We want to find the strain along [001] under uniaxial stress at which ZrHf3O8 (P-42m) has a minimum direct gap of 4.37 eV, with a tolerance of 0.02 eV. To do this, we run PBEsol calculations in GPAW at several settings. Runs were not possible at arbitrary settings. We could use -3, -2, -1 and 0 % and no others.

A first run at -2 % returns 4.18 eV.

This is too low, and a single run does not tell us which way to go. So we make a second run, at -1 %, which gives 4.36 eV. That is close enough to the target of 4.37 eV, and no further runs were needed. In total the search took two runs.